The target is a Debye temperature of 524.95 K with a tolerance of 10.00 K, among 12 crystals that contain oxygen. Calculations use PBE in SIESTA 5.4.2, one candidate at a time.

Known volumes per atom from earlier calculations, one per candidate:

| candidate | structure | volume per atom (Å³) |
|---|---|---|
| WMoCO | P3m1 | 12.3 |
| PdO | P4_2/mmc | 13.0 |
| NaLuO2 | I4_1/amd | 13.2 |
| BaSrHf2O6 | Fm-3m | 14.6 |
| BaPdO2 | P4/mmm | 16.5 |
| CaCuO2 | P4/mmm | 12.2 |
| YGaO3 | P3m1 | 13.1 |
| KTaO3 | cubic perovskite | 13.0 |
| ZrHfCd2O6 | R3 | 13.7 |
| NiO | R-3m | 9.2 |
| Li2MoO4 | spinel | 11.1 |
| K2O | antifluorite | 22.3 |

The choice follows a trend from earlier results for crystals that contain oxygen: where the volume per atom is larger, the Debye temperature is mostly lower. For NaLuO2, the first candidate, the calculated Debye temperature is 391.49 K. The result lies below the target. A crystal with a smaller volume per atom comes next, Li2MoO4 (11.1 Å³), and gives 462.96 K. A straight line through the two latest results reaches the target at a volume per atom near 9.3 Å³. NiO has the closest volume per atom of the remaining crystals, 9.2 Å³, and yields 520.68 K. The result meets the target, so this crystal ends the search.